**Searching crystals that contain strontium for a given formation energy**

Among 10 crystals that contain strontium, one with a formation energy of -1.67 eV/atom, within 0.10 eV/atom, is wanted. Calculations with PBEsol in CP2K 2026.2 treat one candidate at a time. Earlier calculations give the volume per atom of every candidate. These values are collected in the following table.

```
candidate  structure  volume per atom (Å³)
SrAlSiH         P3m1                18.617
Sr2CaWO6        I4/m                13.786
Sr2HfTiO6     P4/mmm                12.855
Sr3Ga          Fm-3m                37.223
SrZn2AsP        P3m1                21.090
BaSrTi2O6       Pmm2                12.445
Sr2Nb2O7      Cmc2_1                13.905
Sr2TiIrO6       I4/m                12.006
Sr2ZrHfO6        R3m                13.986
SrC2          I4/mmm                18.714
```

For crystals that contain strontium, previous results link the two properties. A larger volume per atom usually comes with a higher formation energy. This guides the choice.

The first candidate is Sr2ZrHfO6. Its formation energy comes out as -3.42 eV/atom. Too low a result points to a crystal with a larger volume per atom. The choice is SrC2, with 18.714 Å³. It yields 0.08 eV/atom. The last two results define a straight line. It reaches the target at a volume per atom of roughly 16.350 Å³, so SrAlSiH, at 18.617 Å³, is next. Its value is -0.46 eV/atom. After three runs, the search has not found the wanted crystal. The results and the guiding rule place its volume per atom between 13.986 Å³ and 18.617 Å³, with -1.67 eV/atom as the aim. No untried candidate falls in this interval. The nearest value came from SrAlSiH, with -0.46 eV/atom.